# Tuning the lattice parameter a of Bi2SeO2 (I4/mmm) by share of Se replaced by Te

For Bi2SeO2 (I4/mmm), the lattice parameter a depends on the share of Se replaced by Te. This search finds the share of Se replaced by Te that gives a lattice parameter a of 4.019 Å, within 0.005 Å. The calculations are done with SevenNet-l3i5 in SevenNet. Runs are possible only at the following settings: 0, 25, 50, 75 and 100 %.

A first calculation is made at 25 %. It returns 3.946 Å. This value is too low. A single run does not show which direction raises it. A second run is therefore made at 75 %. It gives 3.994 Å.

The last step went in the right direction but not far enough. The next run goes further, to 100 %. It gives 4.018 Å. The result is close enough to the target. The search finishes after three runs.